At which biaxial strain in the (110) plane does the minimum direct gap of CaF2 (fluorite) come to 9.67 eV, within 0.01 eV? We answer this with HSE06 calculations in the unnamed code. The available settings are -3, -1.5, 0, +1.5 and +3 %. No others can be used.

The search begins at 0 %. This gives 9.62 eV. The result falls short of the target. We need a second point to see the trend. At +1.5 %, the value is 9.45 eV. The last step went the wrong way. So the next run is at −3 %, on the other side. It gives 9.69 eV. The runs at −3 % and 0 % lie on either side of the target. A run at −1.5 %, between them, follows. It returns 9.66 eV. This is close enough. The search is complete after four runs. Between the runs, the value would be exactly 9.67 eV near −2.00 %.